### Adjustment of the biaxial strain in the (001) plane to reach a chosen volume per atom for LaYAl2O6 (I-42m)

For LaYAl2O6 (I-42m), we look for the biaxial strain in the (001) plane giving a volume per atom of 10.94 Å³, accepting results within 0.04 Å³. The calculations use PBE in VASP. Runs are possible at -3, -1.5, 0, +1.5 and +3 % and at no other setting.

The search begins with a run at +3 %. The result is 11.17 Å³.
At this point the result is too high. It is known that stretching a crystal usually gives it more volume, so the search moves to +1.5 %, obtaining 10.95 Å³.
This lies within the tolerance, so the search ends.